Which of 13 crystals of space group P3m1 has a density of 5.42 g/cm³, within 0.20 g/cm³? The density is calculated with PBE in VASP 6.6.1, one candidate at a time. The following table gives the known mean atomic mass for every candidate.

```
candidate  mean atomic mass (u)
Al8H                      24.10
ZnAs2C                    56.81
NiCu3                     62.33
ZnNi2O5                   32.85
ZrNb2N3                   53.18
NaB4                      13.25
ZnCd5S6                   68.32
Ga2SbAs                   84.03
GaIn3As4                  89.23
In2PtSe5                 102.45
Pd3PtB2                   89.33
Zr3AlN4                   44.59
Ga2TeS5                   53.42
```

Earlier results for crystals of space group P3m1 show that those with a higher mean atomic mass mostly have a higher density. This guides the choice of the next candidate.

We start with ZnCd5S6 and obtain 4.56 g/cm³. Below the target: the next choice is Ga2SbAs, with a higher mean atomic mass of 84.03 u, giving 5.19 g/cm³. Linear estimate for the mean atomic mass: about 89.77 u. The nearest remaining candidate, Pd3PtB2 at 89.33 u, gives 11.75 g/cm³. The value exceeds the target. A crystal with a lower mean atomic mass is next, GaIn3As4 with 89.23 u, and it gives 5.25 g/cm³. That meets the tolerance. The search ends here after four runs.